On the choice of biaxial strain in the (001) plane for a given density of Br2Cl3F3 (Cm)

At what biaxial strain in the (001) plane does Br2Cl3F3 (Cm) attain a density of 2.93 g/cm³, to within 0.01 g/cm³? Calculations with PET-MAD-S 1.6+D3(BJ) in UPET are used to answer this. Calculations are available only at the following settings: 0, +0.75, +1.5 and +2.25 %.

At 0 %, the initial calculation yields 3.00 g/cm³. So far the value is too high. It is known that stretching a crystal usually lowers its density. The search therefore moves to +0.75 %, and the result is 2.96 g/cm³. A straight line through the last two results reaches the target at about +1.31 %. The nearest available setting, +1.5 %, gives 2.93 g/cm³. This value satisfies the tolerance, and the search therefore ends.